We want the biaxial strain in the (001) plane at which HfSiO4 (I4_1/amd) has a density of 7.147 g/cm³. A tolerance of 0.030 g/cm³ is allowed. The runs use OFR2 in VASP. The setting is limited to a fixed set. It can take -3, -1.5, 0, +1.5 and +3 %, and nothing in between.

We start at 0 %. The result is 7.009 g/cm³. We try −1.5 % next, because the value is too low and stretching a crystal usually lowers its density. The run gives 7.151 g/cm³. The target of 7.147 g/cm³ is met at −1.5 %, with 7.151 g/cm³.